Searching crystals that contain aluminium for a wanted effective hole mass

We looked for a crystal among 12 crystals that contain aluminium whose effective hole mass is 0.311 mₑ, within 0.020 mₑ, calculating one candidate at a time using WC in FLEUR. Be aware that the structures were not relaxed with the same method. The relaxation was done earlier with PBEsol.

Below, each candidate is listed with its band gap as found in earlier calculations.

```
candidate,structure,band gap (eV)
YScAlInN4,Cm,1.25
YScAl2N4,P4/mmm,0.39
AlGaInP3,P3m1,1.03
Al2GaP2N,Imm2,0.77
AlGa2SbP2,I-4m2,0.45
AlH3,R-3c,2.42
AlGaB2N4,Amm2,3.03
GaAlN2,P-4m2,2.78
Sc3Al2N5,R-3m,0.41
AlGa4As5,I-4,0.59
Al5As3P2,R3m,1.20
Al3InAs2P2,Pmm2,1.04
```

Earlier data on crystals that contain aluminium point the way here. Those with a larger band gap mostly show a larger effective hole mass. The first candidate is AlH3, whose effective hole mass comes out at 0.997 mₑ. Since the value is too high, the next candidate should have a smaller band gap. That is YScAl2N4, at 0.39 eV, and it yields 0.274 mₑ. The last two results, joined by a straight line, suggest a band gap of about 0.49 eV. The nearest candidate still available is AlGa2SbP2 at 0.45 eV. It gives 0.159 mₑ. Here AlGa2SbP2 moved the result away from the target, against expectation from the rule of thumb. The band gap alone does not settle it, and we go on. Since the value is too low, the next candidate should have a larger band gap. That is AlGaInP3, at 1.03 eV, and it yields 0.245 mₑ. A linear estimate from the last two results points to a band gap near 1.48 eV. The closest remaining candidate is YScAlInN4, at 1.25 eV, which yields 0.407 mₑ. A straight-line estimate through the last two results lands at a band gap of about 1.12 eV. Since Al5As3P2, at 1.20 eV, is closest among the rest, it was run next and gave 0.304 mₑ. So this is the crystal we were after, and no further candidates need checking.